The target was a lattice parameter a of 4.0036 Å for NiPtSi (P6_3/mmc), with a tolerance of 0.0020 Å, and the setting to find was the pressure. All runs used PBE in CP2K. The calculations could only be run at 0, 2.5, 5, 7.5 and 10 GPa.

Starting at 5 GPa, I got 3.9868 Å. Since pressure usually shortens the lattice parameters and the current value was too low, the next run went to 2.5 GPa. That run gave 3.9962 Å. A linear estimate from the previous two points gave about 0.5 GPa. I ran the nearest available setting, 0 GPa, which gave 4.0040 Å. That matched the target of 4.0036 Å within the tolerance, so I stopped.